PBE calculations in VASP 6.6.1 locate the pressure that gives CdSiN2 (R3m) a lattice parameter c of 17.0033 Å, within 0.0200 Å. The setup permits calculations at 0, 4, 8 and 16 GPa and at no other settings.

The first run, at 0 GPa, gives 17.3139 Å. The current result is too high, and pressure usually shortens the lattice parameters. The search therefore tries 8 GPa next and obtains 17.1393 Å. The straight line through the two latest runs hits the target at about 14.2 GPa. We take 16 GPa, the nearest setting, and obtain 17.0078 Å. This lies within the tolerance around the target of 17.0033 Å, so the search stops after three runs.